Target minimum direct gap in crystals of space group Cm: a candidate search

A minimum direct gap of 1.1 eV, with a tolerance of 0.1 eV, is to be found among 11 crystals of space group Cm. Each candidate is calculated separately with r2SCAN in VASP 6.6.1. The following table lists the previously calculated volume per atom of each candidate.

\begin{tabular}{lr}
\hline
candidate & volume per atom (Å³) \\
\hline
Al2SiGeO7 & 10.42 \\
Ta2Nb4O15 & 12.87 \\
GaBiO3 & 13.07 \\
AlIn2BP4 & 20.43 \\
B2AsP & 12.64 \\
Al3GaIn2Sb3As3 & 27.75 \\
Sn4Se5S3 & 25.90 \\
BaSrHfTiO6 & 13.22 \\
Ge2Bi2Se5 & 28.17 \\
ZnCd6Te6Se & 33.28 \\
ZnGe2SnN4 & 13.49 \\
\hline
\end{tabular}

Among crystals of space group Cm, minimum direct gap mostly falls as volume per atom rises according to earlier results. This trend was used to pick the next candidate. The search begins with Al3GaIn2Sb3As3. Its minimum direct gap comes out as 0.2 eV. As the result is below the target, AlIn2BP4 was chosen next for its smaller volume per atom (20.43 Å³). This gives 0.5 eV. The value is too low. A candidate with a smaller volume per atom, ZnGe2SnN4 at 13.49 Å³, was calculated next and yields 1.1 eV. With the target of 1.1 eV matched within tolerance, the search ends at this crystal after three runs.